This section determines the biaxial strain in the (100) plane at which HfNbSn2S8 (Cm) attains a volume per atom of 21.837 Å³, with a tolerance of 0.030 Å³. All runs use PBE+D3(BJ) in VASP. The settings open to calculation are -1, -0.5, 0, +0.5 and +1 %.

We begin at −0.5 %. The result is 21.558 Å³. The current value is too low. Since stretching a crystal usually gives it more volume, the setting should move accordingly. The next run uses +0.5 %. Its value is 21.857 Å³. With this result the target is met within the tolerance. In total the search took two runs. An interpolation between the runs places the exact value of 21.837 Å³ near +0.433 %.